The question is which of 12 crystals that contain thallium has a band gap of 4.12 eV, within 0.20 eV. I calculated the band gap with PBE in GPAW, one candidate at a time. The crystal structures were relaxed beforehand with a different method, PBEsol.

These are the candidates, along with their mean atomic mass, which is already known:

| candidate | structure | mean atomic mass (u) |
|---|---|---|
| TlCl | CsCl type | 119.9 |
| KAl2TlF8 | Cmmm | 37.5 |
| AlTl | Cmmm | 115.7 |
| AlTlAsP | P3m1 | 84.3 |
| CrTlTe2 | P4/mmm | 127.9 |
| Mg2AlTlBr8 | Cmmm | 76.6 |
| La3Sc3Tl2C2 | P-4m2 | 98.4 |
| Tl3AsS3 | R3m | 112.0 |
| TlCuSn2P4 | I-4 | 78.7 |
| ScTlSeS | P2_1/m | 90.1 |
| GaTlAsP | P3m1 | 95.0 |
| AlTlF4 | P4/mmm | 51.2 |

Among crystals that contain thallium, the earlier data show mean atomic mass and band gap mostly moving in opposite directions: a higher mean atomic mass usually means a smaller band gap. The choice of candidates follows that.

First up: GaTlAsP, with a band gap of 0.00 eV. That's too low, so next is a crystal with a lower mean atomic mass: KAl2TlF8, at 37.5 u. It gives 5.06 eV. A straight line through the last two results puts the target at a mean atomic mass of about 48.2 u. Of the candidates left, AlTlF4 is closest (51.2 u), and it gives 4.22 eV. It's within the tolerance, so this is the one. Total: three runs.